At what pressure does the volume per atom of Sc2TaNbN4 (P3m1) reach 10.725 Å³, to within 0.020 Å³? We answer this with PBE calculations in VASP. Since calculations could be done at 0, 2.5, 5, 7.5 and 10 GPa only, the question must be answered among these values.

At 0 GPa, the starting point, the result is 10.962 Å³. Because pressure lowers the volume per atom and the current value is too high, the search moves to 2.5 GPa. The result there is 10.860 Å³. A linear estimate based on the last two results gives about 5.8 GPa. The closest setting available is 5 GPa, and there the result is 10.762 Å³. The last step went the right way but not far enough, so we move on to 7.5 GPa. It gives 10.669 Å³. So the search ends without a match. Between 5 GPa and 7.5 GPa the result passes through 10.725 Å³, but neither setting lands within the tolerance. The nearer is 5 GPa (10.762 Å³). Interpolating linearly, the target would be met at about 6.0 GPa.